**Finding the biaxial strain in its plane at which Hf3SeS5 (single layer) reaches a wanted maximum zone-centre phonon frequency without LO shift**

Using VASP with PBEsol, we search for the biaxial strain in its plane at which the maximum zone-centre phonon frequency without LO shift of Hf3SeS5 (single layer) equals 311 cm⁻¹, allowing 1 cm⁻¹. Runs can be performed at -0.75, 0, +0.75 and +1.5 %, but not at any intermediate setting.

A first run at 0 % gives 319 cm⁻¹. The value is above the target. A second run at +1.5 % is needed to find the direction, and gives 310 cm⁻¹. That result meets the target of 311 cm⁻¹ within the tolerance, and we stop after two runs. An interpolation between runs places exactly 311 cm⁻¹ near +1.333 %.